Calculations with LDA in CP2K are used to identify which of 14 films that contain phosphorus has an ionisation energy of 5.532 eV, to within 0.050 eV. They are done one candidate at a time. The crystal structures had been relaxed with PBEsol before these calculations.

Earlier calculations give the band gap for each candidate, as shown below.

```
candidate	crystal structure	film	band gap (eV)
InBP2(11-20)	R3m	3.6 Å	1.14
AlGa3As2P2(11-20)	R3m	9.8 Å	0.77
Al2In2As3P(010)	Cm	10.3 Å	0.84
MgSiP2(110)	I-42d	16.2 Å	1.15
Al2B3P5(010)	Cm	3.4 Å	1.49
AlInAsP(11-20)	R3m	8.2 Å	1.25
Zn2GaPN4(100)	I-4	11.1 Å	0.83
Ga4SbAsP2(010)	Cm	8.0 Å	0.90
Ga2InAsP2(010)	Imm2	18.0 Å	0.52
Ga3In2As3P2(010)	Imm2	4.1 Å	1.08
Al2Ga2AsP2Cl3(100)	–	10 Å, As at the surface	1.22
Al2Ga2InP5(100)	I-4m2	7.8 Å	1.04
B4PN3(010)	Cm	4.1 Å	1.53
AlGa3As3P(11-20)	R3m	9.9 Å	0.74
```

Among films that contain phosphorus, a larger band gap has mostly been found together with a higher ionisation energy in earlier results. The search makes use of this. The search opens with MgSiP2(110). Its ionisation energy is 5.681 eV. The result exceeds the target. The next candidate therefore has a smaller band gap: Ga3In2As3P2(010) (1.08 eV), which gives 5.070 eV. A linear estimate from the last two results suggests a band gap of about 1.13 eV. The closest remaining candidate is InBP2(11-20), at 1.14 eV, which yields 5.562 eV. With this value the target of 5.532 eV is met within the tolerance, and this crystal is taken as the one sought.